# Finding a target maximum zone-centre phonon frequency without LO shift among crystals of space group Pmmn

The task is to find, among 11 crystals of space group Pmmn, one with a maximum zone-centre phonon frequency without LO shift of 217 cm⁻¹, to within 20 cm⁻¹. Each candidate is calculated separately with PET-OMat-S in UPET 0.3.1.

The table below lists the mean nearest-neighbour distance of each candidate, taken from earlier calculations.

| candidate | mean nearest-neighbour distance (Å) |
|---|---|
| Co3Ag | 2.4796 |
| Hf2SiC | 2.3425 |
| Ti2SiC | 2.1888 |
| ZrTiC2 | 2.2231 |
| WMoSi4 | 2.6063 |
| Zr2SiC | 2.3735 |
| Cu2SnBi | 2.6496 |
| HfVNi4 | 2.4908 |
| TiNiSi2 | 2.3831 |
| NiCu2Sn | 2.6074 |
| Ni3Ru | 2.5304 |

For crystals of space group Pmmn, previous results suggest a simple guide: where the mean nearest-neighbour distance is larger, the maximum zone-centre phonon frequency without LO shift is mostly lower. The candidates are picked with this in mind.

For Ni3Ru, the first candidate, the calculated maximum zone-centre phonon frequency without LO shift is 277 cm⁻¹.

Because this is too high, we try WMoSi4, which has a larger mean nearest-neighbour distance (2.6063 Å), and obtain 445 cm⁻¹.

This is a step in the wrong direction. For WMoSi4 the mean nearest-neighbour distance did not predict the result well, which shows that other factors matter too. The search goes on. Since the result lies above the target, we turn to a crystal with a larger mean nearest-neighbour distance. This is Cu2SnBi, at 2.6496 Å, and it gives 203 cm⁻¹.

With this result the search is complete, and this is the crystal that was looked for.